The question here is which of 13 crystals of space group Amm2 that contain oxygen has a volume per atom of 22.4 Å³, within 0.5 Å³. The volume per atom is calculated one candidate at a time with rev-vdW-DF2 in VASP. Before the search starts, the mean atomic mass of each candidate is known. The values are given below.

| candidate | mean atomic mass (u) |
|---|---|
| MoTeO6 | 40 |
| VSn2SbO6 | 51 |
| K4BiSbO5 | 52 |
| MgPbO2 | 66 |
| ZnNiO4 | 31 |
| K4BiAsO5 | 47 |
| NiHgO4 | 54 |
| W3Se4O5 | 79 |
| Sn6SeO5 | 73 |
| CoNiO4 | 30 |
| NbSn2SbO6 | 55 |
| TaSn2SbO6 | 64 |
| ReWO6 | 58 |

For crystals of space group Amm2 that contain oxygen, previous calculations suggest that a higher mean atomic mass usually goes together with a larger volume per atom. The search made use of this trend.

For the first candidate, MoTeO6, the calculated volume per atom is 12.2 Å³.

The value is too low. The next choice is therefore Sn6SeO5, which has a higher mean atomic mass of 73 u, and its result is 19.8 Å³.

The result lies below the target, so W3Se4O5 is tried next, as its mean atomic mass is higher (79 u). It gives 22.4 Å³.

With this value inside the tolerance, this crystal is the one that was looked for.